Using LDA in VASP, we look for the biaxial strain in the (0001) plane at which the net spin moment per atom of ZrV2Se5S (P3m1) comes to 0.015 μB, with a tolerance of 0.007 μB. The calculations use crystal structures that we relax beforehand with PBE+D3(BJ). We can only run the calculations at -3.6, -2.4, -1.2 and 0 %.

The search starts at 0 %, where the result is 0.155 μB. I start at one end of the range, and the result is too high. This leaves settings on one side only. With -1.2 %, the value becomes 0.128 μB. The last change helps but falls short, so the next run goes further, to -3.6 %. It yields 0.013 μB. This meets the target of 0.015 μB within the tolerance, and the search finishes after three runs.